This section looks among 11 crystals of space group Pmm2 for one whose density lies within 0.30 g/cm³ of 3.97 g/cm³. Each candidate was calculated in turn with MACE-MPA-0 in MACE.

For all candidates the mean atomic mass is known beforehand, as shown here.

```
candidate     mean atomic mass (u)
LiAgSiO3                        32
TaZn2SbAs4                      92
LiInSn2O6                       46
Ba3CdSn4O12                     60
CuAgGeO3                        49
PdPt5Si5Ge                     108
Sr2LaNbO6                       50
Re3Mo                          164
BaHf2PbO6                       80
Ba2LaInCu2O7                    59
ZrWC2                           75
```

Among crystals of space group Pmm2, a higher mean atomic mass has mostly gone with a higher density in earlier results. This guided the choice of candidates.

1. I began with BaHf2PbO6, which gave 8.97 g/cm³.
2. With the result too high, a lower mean atomic mass was called for, and LiInSn2O6 (46 u) came next, giving 5.29 g/cm³.
3. I estimated the required mean atomic mass at about 34 u with a straight line through the last two points. LiAgSiO3, at 32 u, was the closest match left and gave 3.98 g/cm³.

With this result inside the tolerance, this crystal is the one sought, found after three runs.